This section determines the pressure for which W2SeS3 (P3m1) attains an electronic permittivity of 12.23, to within 0.08, using PBE+D3(BJ) calculations in VASP 6.6.1. Only the settings 0, 1.5, 3 and 4.5 GPa are available for the runs.

The search begins at 0 GPa, where the result is 12.06. With the first run at an extreme setting and its value too low, all remaining choices lay on one side. Of these, 3 GPa was taken next. Its result was 12.77. The target lies between the results at 0 GPa and 3 GPa, so the next run is made at 1.5 GPa, between the two. It gives 12.45. The target of 12.23 lies between the results for 0 GPa and 1.5 GPa, which are neighbouring settings, yet neither result falls within the tolerance. The closest is 0 GPa, with 12.06. A straight line between the two results reaches the target at about 0.7 GPa.